Target: maximum zone-centre phonon frequency without LO shift of 229.7 cm⁻¹, tolerance 20.0 cm⁻¹. Candidates: 11 crystals that contain manganese. Method: MACE-MPA-0+D3(BJ). Program: MACE. Calculations are made one candidate at a time. Values of volume per atom for all candidates are available from earlier calculations and are given in the table.

| candidate | structure | volume per atom (Å³) |
|---|---|---|
| TiMnIrGe | F-43m | 13.435 |
| MnBi2Te2Se2 | R-3m | 27.888 |
| MnPbI2Cl2 | P2/m | 32.334 |
| MnGa2O4 | spinel | 11.115 |
| SrMnSeO6 | P312 | 12.828 |
| Mn2CuSbSe4 | Cm | 23.371 |
| MnReS4 | P-1 | 17.509 |
| MnCdSe2 | R3m | 26.932 |
| MnBi2Te2Se2 | R3m | 28.155 |
| Mn2CuAsSe4 | Cm | 22.668 |
| MnZnPCl | R3m | 21.978 |

Selection rule, valid for crystals that contain manganese: a larger volume per atom mostly indicates a lower maximum zone-centre phonon frequency without LO shift, according to earlier results. The search begins with MnCdSe2, which gives 203.1 cm⁻¹. To raise the result, Mn2CuAsSe4 is chosen, whose volume per atom is smaller (22.668 Å³). Its value is 237.6 cm⁻¹. The result agrees with the target of 229.7 cm⁻¹ within the tolerance. This crystal is therefore the one sought, found after two runs.